Our task is to locate the pressure that brings the band gap of Si2GeN4 (R3m) to 4.007 eV, within 0.008 eV, by means of HSE06@PBE calculations in GPAW. The structures on which these results rest had been relaxed with LDA beforehand. The admissible settings for a run are 0, 2.5, 5, 7.5 and 10 GPa. No other values can be treated.

At 0 GPa, the initial run gives 3.961 eV.

The first run was placed at one end of the range of settings, and its result came out too low. Only settings on one side are left to try, so the search moves to 2.5 GPa, which gives 4.004 eV. The target of 4.007 eV is reached at 2.5 GPa, where the value is 4.004 eV. The search took two runs in total.